This section locates the biaxial strain in the (0001) plane at which the calculated c-axis product of resistivity and mean free path of Lu (hcp) equals 6.019 ×10⁻¹⁶ Ω m², within 0.007 ×10⁻¹⁶ Ω m². All runs use PBEsol in the unnamed plane-wave code. Runs can be carried out only at 0, +1, +2 and +3 %, with no intermediate settings.

At 0 %, the initial calculation yields 5.875 ×10⁻¹⁶ Ω m². The opening run at the edge of the range produced a value that is too low. With one side excluded, the search continues at +1 %, which yields 5.917 ×10⁻¹⁶ Ω m². The last two results, joined by a straight line, meet the target at roughly +3.4 %. At +3 %, the nearest setting, the calculation yields 6.020 ×10⁻¹⁶ Ω m². The result is close enough to the target of 6.019 ×10⁻¹⁶ Ω m², so no further runs are needed.